Screening crystals that contain aluminium for a chosen volume per atom

Let us find, among 13 crystals that contain aluminium, one whose volume per atom is 12.29 Å³ within 0.80 Å³. We calculate the candidates one by one with r2SCAN in the unnamed code. The candidates and their known mean atomic mass are as follows.

```
candidate	structure	mean atomic mass (u)
Al2O3	Pna2_1	20
V2AlC	P6_3/mmc	35
Sc2AlN3	C2/m	26
Al3Rh	Cu3Au type	46
AlFeO3	R32	26
Al8Mo3	C2/m	46
ScHf3Al12	P4mm	57
AlCuSeS	R3m	50
Sr3Al2O6	I4/mmm	38
AlRhRuMo	P4mm	82
AlGaInSb3	P6_3mc	96
Al2Cu	P-3m1	39
AlGa3Sb4	P-4m2	90
```

This trend holds for crystals that contain aluminium in earlier results: a higher mean atomic mass mostly comes with a larger volume per atom. It helps us decide which candidate to try.

We start with Al3Rh, which gives 14.21 Å³. That's above the target. Next is Al2Cu, whose mean atomic mass is lower at 39 u, and it gives 14.28 Å³. This time the rule of thumb failed: Al2Cu took us further from the target. The mean atomic mass alone does not decide the outcome. Since the result exceeds the target, the next candidate has a lower mean atomic mass. This is Sc2AlN3 (26 u), which gives 10.47 Å³. The last two results define a straight line that meets the target at a mean atomic mass of around 32 u. The nearest remaining crystal is V2AlC (35 u), which gives 11.83 Å³. So V2AlC is our answer, with 11.83 Å³. We reached it in four runs.